# Screening crystals with the rock-salt structure that contain sulfur for a target density

Among 9 crystals with the rock-salt structure that contain sulfur, we want one with a density of 5.52 g/cm³, accepting a deviation of up to 0.09 g/cm³. The candidates are run one by one with revPBE in the unnamed code.

Below is the mean atomic mass of each candidate, which is available before any of the new calculations.

<table>
<tr><th>candidate</th><th>mean atomic mass (u)</th></tr>
<tr><td>MnS</td><td>43</td></tr>
<tr><td>PbS</td><td>120</td></tr>
<tr><td>ZrS</td><td>62</td></tr>
<tr><td>EuS</td><td>92</td></tr>
<tr><td>ScS</td><td>39</td></tr>
<tr><td>CuS</td><td>48</td></tr>
<tr><td>MgS</td><td>28</td></tr>
<tr><td>SnS</td><td>75</td></tr>
<tr><td>BaS</td><td>85</td></tr>
</table>

For crystals with the rock-salt structure that contain sulfur, previous results suggest that the mean atomic mass and the density tend to rise together: a higher mean atomic mass mostly means a higher density. The search makes use of this.

1. We started with MgS, which gives 2.56 g/cm³.
2. That is too low, so the next candidate should have a higher mean atomic mass. We chose EuS, whose mean atomic mass is 92 u, and it gives 5.89 g/cm³.
3. A linear estimate from the two most recent results gives a mean atomic mass of about 85 u. The nearest remaining crystal is BaS, with 85 u, and it gives 4.12 g/cm³.

After three runs, we stop here without a suitable crystal. To meet the target of 5.52 g/cm³, the mean atomic mass should lie between 85 u and 92 u, as both our results and the search rule indicate. No remaining candidate has mean atomic mass in that interval. The closest we came was EuS, with 5.89 g/cm³.